### Searching sheets that contain tungsten for a target electron affinity

Here the task is to find, among 11 sheets that contain tungsten, a crystal with an electron affinity of 4.18 eV, within 0.02 eV. The electron affinity is calculated in VASP with r2SCAN+D3(BJ), candidate by candidate. Previous calculations provide the mean nearest-neighbour distance for all candidates.

| candidate | form | mean nearest-neighbour distance (Å) |
|---|---|---|
| WMoTe2S2 | 2 layers | 2.5129 |
| WSe2 | 4 layers | 2.5310 |
| WMo2Se6 | single layer | 2.5272 |
| WMoTeSe3 | 2 layers | 2.5594 |
| WS2 | 4 layers | 2.4056 |
| W2TeSe3 | 2 layers | 2.5624 |
| W2Se3S | single layer | 2.4682 |
| Cu2WS4 | 4 layers | 2.2510 |
| WMoS4 | 2 layers | 2.4015 |
| WTeSe | single layer | 2.6028 |
| W2TeS3 | 2 layers | 2.4544 |

Since earlier results for sheets that contain tungsten mostly pair a larger mean nearest-neighbour distance with a smaller electron affinity, the candidates are chosen accordingly.

The search starts with W2TeS3, which gives 3.36 eV.

To raise the value, a crystal with a smaller mean nearest-neighbour distance is needed. Cu2WS4, with 2.2510 Å, gives 4.18 eV.

It is thus the crystal that was looked for.